**A search among films that contain tungsten for a chosen maximum atomic spin moment**

Among 10 films that contain tungsten, we look for a maximum atomic spin moment of 0.97 μB, within 0.09 μB. Calculations with PBEsol in the unnamed code test the candidates one after another.

Each candidate has a known mean nearest-neighbour distance. These values come from earlier calculations and are listed below.

| candidate | crystal structure | film | mean nearest-neighbour distance (Å) |
|---|---|---|---|
| VWMo3C5(010) | – | 14 Å, V at the surface | 2.12 |
| Nb2VWO8(010) | Cmm2 | 6.8 Å | 1.92 |
| MnCo2WP2(100) | Pmn2_1 | 7.1 Å | 2.25 |
| MnW(010) | Cmm2 | 6.4 Å | 2.50 |
| Zr3TiW2C6(11-20) | – | 9 Å, Ti at the surface | 2.14 |
| CuWO4(010) | P2/c | 11.0 Å | 1.85 |
| MnCo2Ni2Pt2W(110) | – | 8 Å, W at the surface | 2.45 |
| Mn2Ni5W3(110) | – | 9 Å, Mn at the surface | 2.52 |
| CrW2MoN4(010) | Cm | 7.1 Å | 2.04 |
| VWO4(100) | Cmmm | 9.9 Å | 1.88 |

For films that contain tungsten, earlier results help. When the mean nearest-neighbour distance is larger, the maximum atomic spin moment is mostly larger as well. The choice follows this trend. For CrW2MoN4(010), the first candidate, the calculation gives 1.18 μB. That is too high. So a crystal with a smaller mean nearest-neighbour distance comes next: Nb2VWO8(010), whose mean nearest-neighbour distance is 1.92 Å. It gives 1.26 μB. For Nb2VWO8(010), the value went the wrong way. So mean nearest-neighbour distance alone does not decide the result. We continue. Since the result is too high, a candidate with a smaller mean nearest-neighbour distance was selected, namely CuWO4(010) (1.85 Å), which gives 0.64 μB. The linear estimate is a mean nearest-neighbour distance of about 1.89 Å. Nearest among the rest is VWO4(100), with 1.88 Å. Its result is 0.98 μB. The result matches 0.97 μB within the tolerance. The search among the crystals stops here.